Calculations with PBE+D3(BJ) in VASP 6.6.1 are used to find the pressure at which the lattice parameter c of AlBAsN (P-6m2) equals 5.95 Å within 0.03 Å. The available settings are 0, 1.5, 3 and 4.5 GPa. No other setting can be run.

At 0 GPa, the first calculation gives 6.51 Å. It is known that pressure usually shortens the lattice parameters. Because the current value is too high, the next run used 3 GPa and obtained 6.09 Å. Drawing a straight line through the last two results puts the target near 4.0 GPa. The run at 4.5 GPa, the nearest setting, gives 5.95 Å. This is within the tolerance. The search is complete after three runs.